# Search for the biaxial strain in the (10-10) plane that gives Nb5C2N3 (R-3m) a target strain normal to the plane

The biaxial strain in the (10-10) plane is to be found at which Nb5C2N3 (R-3m) has a strain normal to the plane of 0.801 %, within 0.080 %. Calculations are done with PBE in VASP 6.6.1. Only the settings -1, -0.5, +0.5 and +1 % can be used for runs.

At +0.5 %, the first result is -0.380 %.
So far the result is too low. It is known that a crystal that is stretched in a plane usually gets thinner across it. The next setting was therefore -1 %, which gave 0.799 %.
This is close enough to the target. The search was completed in two runs.